At which strain along [1-100] under uniaxial stress does YGaIn2O6 (R3) have a minimum direct gap of 2.209 eV, within 0.005 eV? To be answered by PBE calculations in the unnamed code. Runs are available only at -2, -1, 0, +1 and +2 %.

Initial setting +2 %, result 2.136 eV. Result of the first run is below the target. That run already sat at the limit of the range, so the search can only move one way. +1 % gives 2.175 eV.

A line through the last two results gives about +0.1 %. Nearest setting is 0 %, result 2.212 eV. That meets the tolerance. No further runs needed.